At what share of Ta replaced by Mo does the density of TaB2 (P6/mmm) reach 9.081 g/cm³, to within 0.200 g/cm³? We answer this with calculations using PBE in ABINIT. The setting cannot be varied freely here, because results can be obtained at 0, 33.3, 66.7 and 100 % and at no other values.

Our first run is made at 100 %, and it gives 7.382 g/cm³. The value from the first run, made at an extreme setting, is too low. Because no setting lies further out on that side, the search must turn toward the others, and the next run, with 33.3 %, gives 10.593 g/cm³. A linear estimate from the last two points puts the target at roughly 65 %, so the next run is at 66.7 %, the nearest setting we can use. It yields 8.999 g/cm³. This falls within the tolerance, and with it the search ends after three runs in all.